For Ni3Sn2S2 (R-3m), the pressure is sought at which the density comes to 7.16 g/cm³, with a tolerance of 0.03 g/cm³. The runs are r2SCAN calculations performed in the unnamed plane-wave code. Calculations can be carried out only at 0, 2.5, 5 and 7.5 GPa.

The initial run is made at 0 GPa and yields 6.96 g/cm³. The current value is too low. It is known that pressure raises the density. The search therefore moves to 5 GPa, which yields 7.34 g/cm³. The straight line through the two most recent results meets the target at roughly 2.6 GPa. At 2.5 GPa, the nearest setting that can be used, the calculation gives 7.16 g/cm³. This value meets the target of 7.16 g/cm³ within the tolerance, and no further run is needed.